### Volume per atom among crystals of space group P2_1/m

The question addressed here is which of 12 crystals of space group P2_1/m has a volume per atom of 16.7 Å³, within 0.9 Å³. The volume per atom is calculated for one candidate at a time with PBEsol in the unnamed code.

The following table lists the candidates together with their mean atomic mass, which is already known.

| candidate | mean atomic mass (u) |
|---|---|
| TiNi | 53 |
| ZrSe3 | 82 |
| TaSe3 | 104 |
| NaOH | 13 |
| Al | 27 |
| HfO3 | 57 |
| Pt | 195 |
| V2O5 | 26 |
| Bi | 209 |
| K | 39 |
| Ti2O3 | 29 |
| GdHO2 | 48 |

The choice of candidates rests on earlier findings for crystals of space group P2_1/m, according to which their mean atomic masses and volumes per atom mostly increase together.

The initial candidate, V2O5, gives a value of 12.2 Å³. Because this value is below the target, the next calculation concerns K, whose mean atomic mass is higher, at 39 u. It returns 73.8 Å³. The last two results, taken along a straight line, suggest a mean atomic mass near 27 u. Among those not yet calculated, Al comes closest at 27 u. Its result is 16.7 Å³. Accordingly, this is the crystal sought, and no further candidates need to be examined.